Target: a minimum direct gap of 0.540 eV (tolerance 0.100 eV) among 10 crystals that contain gallium. I run r2SCAN in GPAW on one candidate after another. The structures were relaxed beforehand with LDA, not with the method used here. The candidates with their known mean atomic mass:

| candidate | structure | mean atomic mass (u) |
|---|---|---|
| ScGaN2 | R-3m | 35.7 |
| AlGaIn4N6 | P3m1 | 53.3 |
| Ga3AlAs4 | Cm | 67.0 |
| GaP | zinc blende | 50.3 |
| GaInSb2 | P-4m2 | 107.0 |
| Ga3SbAsP | Imm2 | 72.8 |
| GaIn3Sb4 | P-43m | 112.7 |
| Ga4Ge | R-3m | 70.3 |
| AlGaO3 | R3c | 28.9 |
| ScGaIn2O6 | R3 | 44.0 |

I go by a trend from earlier results for crystals that contain gallium: the ones with a higher mean atomic mass mostly have a smaller minimum direct gap. For GaIn3Sb4, the first candidate, the minimum direct gap is 0.300 eV. Too low. I switch to a lower mean atomic mass, choosing GaInSb2 at 107.0 u: 0.274 eV. The result for GaInSb2 moved away from the target, against the rule of thumb, so mean atomic mass is not all that counts. I carry on. Since the value is too low, I pick Ga4Ge, whose mean atomic mass is lower at 70.3 u. Result: 0.601 eV. It matches 0.540 eV within the tolerance, so this is the crystal I wanted.